Out of 11 crystals that contain tin, I wanted one whose minimum direct gap came to 1.11 eV within 0.04 eV. I ran optB88-vdW calculations in VASP, one candidate after another. The geometries came from an earlier relaxation with rVV10. Each candidate's mean atomic mass was known in advance and is given here.

```
candidate    structure  mean atomic mass (u)
GeSnTe2         Pmn2_1                   112
SnS               Pnma                    75
SnBiSbTe4          R3m                   137
Ge3SnSe2S2          Pm                    70
GeSnTeSe           R3m                    99
Sn4Se3S             Pm                    93
Si4Sn4Te9S3         P1                    92
CdSnO2          P4/nmm                    66
CdSn5O6             Pm                    67
CdSn5S6             Pm                    75
PtSn2Se3S3          Cm                    85
```

For crystals that contain tin, a higher mean atomic mass had mostly gone with a smaller minimum direct gap in earlier results. I chose candidates with that in mind.

My first pick was GeSnTeSe, with a result of 0.54 eV.

Since the value was too low, I went for CdSn5O6, with a lower mean atomic mass of 67 u. It came out at 1.42 eV.

The result was above the target, so the next candidate needed a higher mean atomic mass. I chose PtSn2Se3S3 (85 u), which gave 0.96 eV.

The result fell short, so the next pick was SnS, which has a lower mean atomic mass (75 u). That gave 1.13 eV.

Since that was close enough to 1.11 eV, this crystal was the one sought.